### A screen of films with (110) faces for a chosen ionisation energy

Among 13 films with (110) faces, we look for one whose ionisation energy comes to 4.80 eV, with a tolerance of 0.09 eV. We compute the ionisation energy candidate by candidate, using LDA in VASP 6.6.1. For the geometry, we rely on a prior relaxation with PBE.

The following table shows the band gap of the candidates, which earlier calculations provide.

```
candidate	crystal structure	film	band gap (eV)
BP(110)	–	11 Å, P at the surface	0.16
InSb(110)	zinc blende	9.4 Å	0.62
K2SiBrF5(110)	–	12 Å, Br at the surface	1.41
SiO2(110)	C222_1	8.8 Å	2.55
ZnSe2(110)	Pa-3	9.0 Å	0.75
InAs(110)	zinc blende	8.7 Å	0.69
Pb2SeS(110)	P4/mmm	12.2 Å	1.04
Ga2Ag2TeS3(110)	–	8 Å, Te at the surface	1.56
SiGe(110)	zinc blende	9.9 Å, H-capped	1.01
InHO2(110)	Pmn2_1	13.6 Å	1.28
AlAs(110)	zinc blende	4.1 Å	1.87
BN(110)	zinc blende	5.1 Å	2.43
GeSe2(110)	I-42d	8.5 Å	1.41
```

Among films with (110) faces, a larger band gap mostly goes with a higher ionisation energy, according to earlier results. This guides which candidate I pick next.

For the first candidate, BN(110), we obtain 6.77 eV.

With the result above the target, we turn to a smaller band gap. The candidate SiGe(110) has a band gap of 1.01 eV and gives 4.65 eV.

The last two results suggest, by a straight line, a band gap of about 1.11 eV for the target. Among the candidates left, Pb2SeS(110) (1.04 eV) is nearest, and its result is 4.77 eV.

The search stops here, after three runs, because this crystal meets the target closely enough.